Finding the biaxial strain in the (100) plane at which Fe7Co (P2/m) reaches a target volume per atom

At which biaxial strain in the (100) plane does the volume per atom of Fe7Co (P2/m) reach 12.09 Å³, within 0.02 Å³? Calculations with MACE-MPA-0 in MACE are used to find it. The available settings are -0.8, 0, +0.8 and +1.6 %, and runs at any other setting are not possible.

Run 1, at 0 %: 11.83 Å³. The result so far is too low, and stretching a crystal usually gives it more volume. This points to +0.8 %. Result: 11.96 Å³. A linear estimate from the last two runs puts the target near +1.60 %. The next run is at +1.6 %, the closest setting available, and gives 12.09 Å³. This matches the target within tolerance. Three runs in total.